Search over biaxial strain in the (001) plane for a target density of TiNbN2 (P4/mmm)

I wanted to find the biaxial strain in the (001) plane at which TiNbN2 (P4/mmm) had a density of 6.713 g/cm³, to within 0.020 g/cm³, and ran r2SCAN calculations in VASP 6.6.1 to find it. The calculations could only be run at -1.6, -0.8, 0, +0.8 and +1.6 %.

My first run was at 0 %. It gave 6.881 g/cm³.

The result so far was too high, and stretching a crystal usually lowers its density. That pointed to +1.6 % as the next setting, which gave 6.708 g/cm³. Since that was close enough to 6.713 g/cm³, no further runs were needed.